Using VASP with PBE+D3(BJ), we determine the biaxial strain in the (001) plane at which the electronic permittivity of ZrCl4 (P2/c) comes to 3.53, allowing a tolerance of 0.01. Runs are limited to -3.6, -2.4, -1.2 and 0 %, and no intermediate settings are available.

We begin at 0 %, which gives 3.37.

A value that is too low at the outermost setting leaves only one direction for the search. The next run therefore used -2.4 %, and the value obtained was 3.49.

A linear estimate from the last two results places the target near -3.2 %. We therefore run at -3.6 %, the closest available setting, and obtain 3.53.

This value, 3.53 at -3.6 %, meets the target of 3.53, so three runs were sufficient.